The volume per atom of Si (R-3) as a function of biaxial strain in the (0001) plane: locating a target value

We look for the biaxial strain in the (0001) plane that brings the volume per atom of Si (R-3) to 17.824 Å³, allowing a tolerance of 0.050 Å³. The calculations use r2SCAN in GPAW. Since calculations could be done at -2, -1, 0, +1 and +2 % only, the question must be answered among these values.

The search opens with a run at 0 %, which gives 18.240 Å³.

With the value too high, the relevant fact is that stretching a crystal usually gives it more volume. Accordingly the next run uses -2 %, giving 17.720 Å³.

Between -2 % and 0 % the result must cross the target. At -1 %, within that interval, we obtain 17.979 Å³.

The target of 17.824 Å³ lies between the results for -2 % and -1 %, which are neighbouring settings, but neither result is within the tolerance. The closer of the two is -2 %, at 17.720 Å³. A straight line between them would reach the target at about -1.6 %.